The density of crystals that contain oxygen: a targeted search

The question addressed here is which of 13 crystals that contain oxygen has a density of 5.21 g/cm³, within 0.20 g/cm³. The density is calculated with SCAN in VASP, one candidate at a time.

For all candidates, the mean atomic mass is available beforehand. The values are as follows.

| candidate | structure | mean atomic mass (u) |
|---|---|---|
| NaRhO2 | R-3m | 39.47 |
| Sc2O3 | R3m | 27.58 |
| TiO2 | I4_1/amd | 26.62 |
| NbO2 | Pa-3 | 41.63 |
| InHgSnO4 | Pmc2_1 | 71.16 |
| TiSiO4 | F-43m | 23.32 |
| Ba2ZrTiO6 | P4/mmm | 50.97 |
| SrTiO3 | P4mm | 36.70 |
| NbO2 | rutile | 41.63 |
| Ta3RuO8 | Cmmm | 64.33 |
| Ca2TiPbO6 | Fm-3m | 43.12 |
| B6O | R-3m | 11.55 |
| AlInO3 | Cm | 37.96 |

Among crystals that contain oxygen, a higher mean atomic mass has mostly gone with a higher density in earlier results, and the search makes use of this.

The search begins with AlInO3, which gives 5.72 g/cm³.

As the value exceeds the target, the next candidate is chosen with a lower mean atomic mass. This is SrTiO3 (36.70 u), which yields 5.10 g/cm³.

This identifies the crystal sought, after two runs.